Target: a mean nearest-neighbour distance of 2.811 Å for LaGa2 (P6/mmm), within 0.003 Å. The setting varied is biaxial strain in the (0001) plane, and the mean nearest-neighbour distance is calculated with PET-OMat-S using UPET. Runs are available only at -1.5, -0.75, 0, +0.75 and +1.5 %.

At 0 %, the starting point, the result is 2.783 Å. At this stage the value is too low. Given that stretching a crystal usually moves its atoms apart, +0.75 % is the setting to try. It returns 2.798 Å. On a linear estimate the target lies at about +1.40 %. Running at the nearest available setting, +1.5 %, yields 2.811 Å. That is within tolerance of the target, so the search stops here.